The aim is to find the share of Si replaced by Ge that brings the mean nearest-neighbour distance of Si (I4/mmm) to 2.3676 Å within 0.0050 Å. We calculate this with r2SCAN in GPAW 26.7.0. We compute this quantity only at 0, 25, 62.5, 87.5 and 100 %.

The search begins at 62.5 %, which yields 2.4066 Å. A second run at 0 % gives 2.3460 Å. It is needed because the first value is too high and one run does not show which way to move. A straight line through the last two runs reaches the target at about 22 %. The nearest available setting, 25 %, gives 2.3673 Å. This run satisfies the tolerance and completes the search.